This report tracks a search for the biaxial strain in the (001) plane that brings the volume per atom of HfTi3Si2Ge2 (Pm) to 15.27 Å³ within 0.02 Å³, using PBEsol in VASP. Calculations can be run at -2.25, -1.5, -0.75 and 0 % and at no other settings.

Starting at 0 % gives 15.64 Å³. It is known that stretching a crystal usually gives it more volume. With the value too high, the next setting is −0.75 %, and it gives 15.52 Å³. By a straight line through the last two points, the target lies near −2.31 %. At −2.25 %, the closest available, the result is 15.28 Å³. This is within tolerance of the target, so the search ends.